The aim of this part was to find the strain along [0001] under uniaxial stress at which the band gap of ZrSiC2 (R3m) reached 1.208 eV, within 0.004 eV. To answer this, calculations were run with rSCAN in GPAW 26.7.0. For the geometry, structures that had previously been relaxed with PBEsol were used. The only settings at which runs could be carried out were -0.8, 0, +0.8 and +1.6 %.

The first run, at 0 %, gave 1.235 eV. The value was above the target. Since one run could not show the direction, a second run was made at +1.6 %, which gave 1.177 eV.

A linear estimate from the last two runs put the target at about +0.74 %. The closest setting available was +0.8 %, and the run there gave 1.206 eV. As this was close enough to 1.208 eV, the search was finished.